The biaxial strain in the (0001) plane at which the mean nearest-neighbour distance of Ga5As3P2 (R3m) comes to 2.3630 Å, within 0.0030 Å, is sought. Calculations were performed with PBEsol in VASP 6.6.1. No settings other than -4.5, -3, -1.5 and 0 % were considered in the calculations.

A first run is made at 0 %. It gives 2.3953 Å. The next run used -1.5 %, which gave 2.3808 Å. This setting was chosen on the side indicated by physics, since stretching a crystal usually moves its atoms apart and the preceding value was too high. The last two runs, joined by a straight line, place the target at about -3.3 %. At -3 %, the nearest setting available, 2.3642 Å is obtained. The deviation from the target is within the tolerance. The search was therefore closed.